## Selection by density among crystals of four elements

This entry records a search among 9 crystals of four elements for one with a density of 6.84 g/cm³, to within 0.20 g/cm³. Candidates are calculated one after another using PBE in SIESTA.

As a guide, the mean atomic mass of each candidate is tabulated below.

| candidate | mean atomic mass (u) |
|---|---|
| V2NiPtSi4 (Pm) | 58.5 |
| Zn2NiAuGe2 (R3m) | 88.6 |
| YSc2InN4 (P4mm) | 43.7 |
| Ti2VW3N6 (Imm2) | 65.2 |
| Co5PdSiGe2 (Amm2) | 63.8 |
| ZrPt7Si5Ge3 (Pm) | 113.4 |
| MgZnAl4O8 (F-43m) | 23.3 |
| Hf3Si2GeN8 (Pm) | 55.5 |
| In6IrSi2O8 (Fm-3m) | 62.7 |

In earlier work on crystals of four elements, crystals with a higher mean atomic mass have mostly shown a higher density. The next candidate is chosen with this in mind.

1. Starting with YSc2InN4, the result was 5.62 g/cm³.
2. The value lies below the target. The next calculation was for V2NiPtSi4, which has a higher mean atomic mass (58.5 u), and the result was 6.91 g/cm³.

This identifies the crystal in question, and no further candidates were examined.